# Matching a target band gap within a set of crystals of three elements

We want to find, among 12 crystals of three elements, one with a band gap of 1.50 eV (within 0.10 eV). Each candidate is calculated in turn using LDA+U in GPAW 26.7.0. All structures used here come from an earlier relaxation with r2SCAN.

As a guide, the mean atomic mass of all candidates is listed here.

| candidate | structure | mean atomic mass (u) |
|---|---|---|
| MnSO4 | Cmcm | 25 |
| In3Cu5O4 | C2 | 61 |
| YVO4 | I4_1/amd | 34 |
| CuSnO3 | R-3 | 46 |
| NbVO4 | P-42_1m | 35 |
| CrBO3 | R-3c | 22 |
| Cu2PbO2 | I4_1/amd | 73 |
| InAg3O2 | Cmme | 78 |
| TaFeO4 | P2_1/c | 50 |
| BaCuO2 | Pmma | 58 |
| BaCuO2 | Cmcm | 58 |
| BiFeO3 | R3c | 63 |

Earlier results for crystals of three elements suggest that a higher mean atomic mass usually goes with a smaller band gap, and we use that to guide the choice. First up is CuSnO3, and its band gap is 0.00 eV. Too low, so the next choice is MnSO4, whose mean atomic mass is lower at 25 u. The result is 3.59 eV. A straight line through the last two results puts the target at a mean atomic mass of about 37 u. Of the remaining candidates, NbVO4 is closest, at 35 u, and it gives 1.46 eV. This crystal matches the target within tolerance, which ends the search.